### Al5GaAs6 (Pmm2): adjusting share of As replaced by P to reach a set lattice parameter a

Runs with PBE in VASP 6.6.1 search for the share of As replaced by P that brings the lattice parameter a of Al5GaAs6 (Pmm2) to 3.90 Å, within 0.01 Å. The available settings are 0, 16.7, 50, 83.3 and 100 %, and nothing in between can be run.

A first calculation at 50 % returns 3.98 Å. The value exceeds the target. To find the direction, a second run is made at 16.7 %. Result: 4.03 Å. That moved away from the target. On the other side, at 83.3 %, the value is 3.92 Å. By a linear estimate, the target lies near 95 %. The next run uses the nearest setting, 100 %, and returns 3.90 Å. Close enough to 3.90 Å. The search stops after four runs.